## Targeting a specified maximum zone-centre phonon frequency without LO shift in Al2SbP (R3m) through control of pressure

This search seeks the pressure for which Al2SbP (R3m) has a maximum zone-centre phonon frequency without LO shift of 420.1 cm⁻¹, with a tolerance of 0.8 cm⁻¹. Each run is a PBE calculation performed in VASP. Within this study, a crystal can be evaluated at 0, 0.5, 1 and 2 GPa only.

Starting at 0 GPa, one obtains 404.5 cm⁻¹. The initial calculation was made at an extreme setting and produced a value below the target. This leaves only settings on one side, and the search proceeds to 0.5 GPa, for which the result is 408.5 cm⁻¹.

A linear estimate from the two latest runs gives approximately 1.95 GPa. The nearest available setting is 2 GPa, where the result is 419.8 cm⁻¹. The result lies within the tolerance, so the search is concluded.